A target band gap among crystals that contain boron

The target is a band gap of 0.453 eV, with a tolerance of 0.090 eV. There are 10 crystals that contain boron to choose from. Each band gap comes from a PBE calculation in VASP. The table below lists the mean nearest-neighbour distance of each candidate. These values come from earlier calculations.

```json
[
  {"candidate": "Sc2Al2BN5", "structure": "R3m", "mean nearest-neighbour distance (Å)": 1.84},
  {"candidate": "MgZnB4C4", "structure": "P2/m", "mean nearest-neighbour distance (Å)": 1.73},
  {"candidate": "InBBiP", "structure": "Pmm2", "mean nearest-neighbour distance (Å)": 2.25},
  {"candidate": "AlBC", "structure": "P-6m2", "mean nearest-neighbour distance (Å)": 1.96},
  {"candidate": "MnBC", "structure": "P-6m2", "mean nearest-neighbour distance (Å)": 1.88},
  {"candidate": "AlBAs2", "structure": "R3m", "mean nearest-neighbour distance (Å)": 2.20},
  {"candidate": "B6Sb3As2P", "structure": "P31m", "mean nearest-neighbour distance (Å)": 2.08},
  {"candidate": "GaBSb2", "structure": "R3m", "mean nearest-neighbour distance (Å)": 2.40},
  {"candidate": "AlBO3", "structure": "R-3c", "mean nearest-neighbour distance (Å)": 1.50},
  {"candidate": "Y2GaBBi4", "structure": "P3m1", "mean nearest-neighbour distance (Å)": 2.75}
]
```

Among crystals that contain boron, a larger mean nearest-neighbour distance usually goes with a smaller band gap. The search uses this to pick the next candidate.

Candidate one is GaBSb2. Its calculated band gap is 0.000 eV. This lies below the target. Next is AlBAs2, whose mean nearest-neighbour distance is smaller, at 2.20 Å. Its result is 0.442 eV. The result is within the tolerance of the target. This crystal is the answer, found after two runs.